### Matching a wanted density of states near the Fermi level within films that contain titanium

The aim is to find, among 16 films that contain titanium, one with a density of states near the Fermi level of 0.626 states/eV per atom to within 0.030 states/eV per atom. Each candidate is calculated in turn with PBE in VASP. Earlier calculations give the mean nearest-neighbour distance of each candidate:

\begin{tabular}{lrrr}
\hline
candidate & crystal structure & film & mean nearest-neighbour distance (Å) \\
\hline
Ti2RuRe(110) & Heusler & 6.6 Å & 2.6343 \\
TiTaMo2(010) & – & 9 Å, Ti at the surface & 2.7159 \\
TiVO4(100) & Cmmm & 13.0 Å & 1.8452 \\
TiWN(11-20) & P3m1 & 7.5 Å & 2.0388 \\
ZrTi2N3(010) & Immm & 4.4 Å & 2.1083 \\
TiMo4(010) & Fmmm & 9.0 Å & 2.6850 \\
TiMoSi4(110) & F222 & 6.1 Å & 2.4475 \\
Ti2AlCu3(11-20) & – & 8 Å, Al at the surface & 2.4929 \\
LiTiO2(110) & P4/mmm & 4.2 Å & 1.9882 \\
TiNbO4(010) & Cmmm & 13.7 Å & 1.9607 \\
TiNi(100) & Cmcm & 5.6 Å & 2.4686 \\
Ti2W7(001) & – & 14 Å, Ti at the surface & 2.7306 \\
TiCuSb(11-20) & P6\_3/mmc & 9.0 Å & 2.6775 \\
TiAlCoNi(110) & P4mm & 6.3 Å & 2.4573 \\
Ti2NbN3(010) & Immm & 8.6 Å & 2.0882 \\
TiMoP2(010) & Imm2 & 9.9 Å & 2.4308 \\
\hline
\end{tabular}

The choice is guided by earlier results for films that contain titanium: where the mean nearest-neighbour distance is larger, the density of states near the Fermi level is mostly higher as well.

First, Ti2NbN3(010): the result is 0.549 states/eV per atom. This is too low, so the next candidate has a larger mean nearest-neighbour distance: ZrTi2N3(010), with 2.1083 Å. It gives 0.547 states/eV per atom. With ZrTi2N3(010), the result moved away from the target despite its mean nearest-neighbour distance. The mean nearest-neighbour distance is therefore not all that counts, and we continue. To raise the value, the next candidate has a larger mean nearest-neighbour distance. This is TiMoP2(010) at 2.4308 Å, giving 0.529 states/eV per atom. TiMoP2(010) did not follow the expected trend: its result lies further from the target. Other factors besides the mean nearest-neighbour distance matter, and the search continues. Since the value is below the target, we turn to Ti2AlCu3(11-20), with a larger mean nearest-neighbour distance of 2.4929 Å. It returns 0.940 states/eV per atom. Linear estimate from the last two results: a mean nearest-neighbour distance of about 2.4455 Å. The nearest remaining candidate, TiMoSi4(110) at 2.4475 Å, gives 0.617 states/eV per atom. This is within the tolerance, so this crystal is the one sought.